For AlP (zinc blende), I look for the biaxial strain in the (001) plane that brings the minimum direct gap to 3.900 eV, with a tolerance of 0.020 eV. Each run is a G0W0@PBE calculation in VASP 6.6.1. The geometries were fixed in advance by a relaxation with PBEsol, and these calculations used them as they were. I can only run the calculation at the following settings: -2, -1, 0, +1 and +2 %.

The first run, at 0 %, gives 4.197 eV. Since the result lies above the target and one run says nothing about the direction, I add a run at +2 %, which gives 3.898 eV.

This result lies within the tolerance of the target value, so no further run is needed. Interpolating between the runs, I would reach exactly 3.900 eV at about +1.99 %.